Among 13 crystals of four elements, one with a formation energy of -1.6373 eV/atom, within 0.0700 eV/atom, was to be found. Candidates were calculated one at a time with WC in SIESTA. Known values of the mean atomic mass for all candidates are listed below.

\begin{tabular}{lrr}
\hline
candidate & structure & mean atomic mass (u) \\
\hline
Sc4GeSnTe8 & C222 & 99 \\
Cs2LiGaI6 & P4/mmm & 110 \\
MgHgSi2S6 & R3 & 47 \\
Ca2Zn2S3O & Pmm2 & 40 \\
HfTi5C3N3 & Cm & 41 \\
Sr2ScTaO6 & Pmm2 & 50 \\
GaAuPdSb & P3m1 & 124 \\
Cu7Ag2Sn2Bi & P3m1 & 92 \\
Ga3CuP2Te2 & P-4m2 & 74 \\
Mg2In4SbAs & Cc & 88 \\
Zr2TiMo2N5 & R-3m & 49 \\
La2GePbO6 & P4/mmm & 65 \\
Cs4NiPdAs4 & C2/m & 100 \\
\hline
\end{tabular}

The candidates were chosen with the help of earlier results for crystals of four elements, in which a higher mean atomic mass mostly goes together with a higher formation energy.

The first candidate taken was GaAuPdSb, and its formation energy came out as -0.2350 eV/atom.

The result exceeded the target, and Mg2In4SbAs, whose mean atomic mass was 88 u, was chosen for its lower mean atomic mass. It gave -0.1105 eV/atom.

For Mg2In4SbAs, the result went the wrong way, which shows that the mean atomic mass does not decide everything. The search was continued from there. To bring the result down, HfTi5C3N3 was taken next, as its mean atomic mass of 41 u is lower. It gave -1.6051 eV/atom.

With this value the target of -1.6373 eV/atom is reached within the tolerance, and this crystal was taken as the answer after three runs.